## Adjustment of biaxial strain in the (0001) plane to set the strain normal to the plane of V3IrO6 (R3m)

At which biaxial strain in the (0001) plane does the strain normal to the plane of V3IrO6 (R3m) come to -3.406 %, within 0.700 %? Runs with PBE in VASP were made to find out. No runs were possible between or beyond the listed settings, which were -3, -1.5, +1.5 and +3 %.

The search began at +3 %, which gave -6.257 %. The result up to this point was too low, and a crystal that is stretched in a plane usually gets thinner across it. The search therefore went on with -1.5 %, which gave 3.430 %. From the last two runs, a linear estimate pointed to about +1.7 %. At +1.5 %, the nearest setting available, the result was -3.445 %. With this the target was reached within the tolerance. The search took three runs in total.